**Locating the pressure at which ZrHfO4 (P-4m2) reaches a target lattice parameter a**

For ZrHfO4 (P-4m2), we vary the pressure until the lattice parameter a matches 3.54 Å within 0.01 Å. All runs use r2SCAN in VASP 6.6.1. The available settings are limited to 0, 2.5, 5 and 10 GPa.

The search begins at 0 GPa, which gives 3.58 Å. The current value is too high. Since pressure usually shortens the lattice parameters, the next run uses 2.5 GPa and gives 3.57 Å.

The last two runs define a straight line that meets the target at about 10.0 GPa. We therefore calculate at 10 GPa, the nearest option, which gives 3.54 Å. This lies within the tolerance of the target, and the search ends here.